We search 9 crystals that contain caesium for a minimum direct gap of 6.8 eV, within 0.2 eV. Candidates are calculated one by one with PBEsol in the unnamed code.

The table below shows the formation energy of each candidate, as found in earlier calculations.

| candidate | structure | formation energy (eV/atom) |
|---|---|---|
| Cs3Rb3IBr2Cl3 | Cmm2 | -1.88 |
| Cs2O | Pnma | -1.01 |
| CsKTl2O2 | P-1 | -0.97 |
| Cs2SiF6 | Fm-3m | -3.22 |
| Cs2GeF6 | Fm-3m | -2.81 |
| CsSb4F13 | I-4 | -2.41 |
| Cs2SnF6 | Fm-3m | -2.77 |
| Cs2Pb2I3Br3 | Cmmm | -1.29 |
| Cs4ZrHfI12 | R-3m | -1.47 |

Among crystals that contain caesium, those with a higher formation energy mostly have a smaller minimum direct gap, according to earlier results. The search follows this.

1. Cs4ZrHfI12 is tried first. Its minimum direct gap is 1.7 eV.
2. The value is too low. Next comes Cs2SiF6, whose formation energy is lower, at -3.22 eV/atom. It gives 7.2 eV.
3. We need to come down, so we choose Cs2GeF6, whose formation energy is higher, at -2.81 eV/atom. This gives 6.3 eV.

No crystal was found. Judging by the results and the search rule, the wanted formation energy lies between -3.22 eV/atom and -2.81 eV/atom. Every untried candidate falls outside this window. The nearest value came from Cs2SiF6, with 7.2 eV.